Matching a required volume per atom within a set of crystals of three elements

Which of 13 crystals of three elements has a volume per atom of 10.24 Å³, within 0.70 Å³? This was determined by calculating the volume per atom of one candidate at a time in SIESTA 5.4.2 with AM05.

Values of mean atomic mass are known in advance for all candidates and are shown below.

| candidate | structure | mean atomic mass (u) |
|---|---|---|
| LiTaO3 | R3c | 47 |
| InAgSn2 | C2/m | 115 |
| Cu2AgGe | Heusler | 77 |
| ScTaO4 | Cmmm | 48 |
| Zn4Se3S | P3m1 | 66 |
| Cs2PtBr6 | Fm-3m | 104 |
| Zr3HfO8 | P-4m2 | 48 |
| In2PN | P-4m2 | 69 |
| LiAg2Ge | Heusler | 74 |
| SiPbO4 | Pmn2_1 | 50 |
| Zn5Cd3O8 | Pm | 50 |
| Cd6Se5S | P3m1 | 92 |
| Li2SiO3 | Cmc2_1 | 15 |

Previous results on crystals of three elements were used as a guide. For these, a higher mean atomic mass has mostly been accompanied by a larger volume per atom.

For Cd6Se5S, taken as the first candidate, 27.61 Å³ is obtained. As the result is above the target, Li2SiO3 was chosen next for its lower mean atomic mass (15 u). This gives 10.02 Å³. The search therefore stops here, since this is the crystal that was sought.